# Search over strain along [001] under uniaxial stress for a target minimum direct gap in Li2TaNbO6 (C2)

For Li2TaNbO6 (C2), the goal is a minimum direct gap of 3.94 eV within 0.01 eV, and the strain along [001] under uniaxial stress that gives it is sought through PW91 calculations in SIESTA. The crystal structures had been relaxed with PBEsol before these calculations. The available settings were limited to 0, +1, +2 and +3 %.

The search begins at 0 %, with a result of 3.81 eV. A value below the target came from the very first run, which used an extreme setting. Only the settings on the opposite side are left, and +2 % is tried next, giving 3.94 eV. This is within the tolerance, and the search ends after two runs.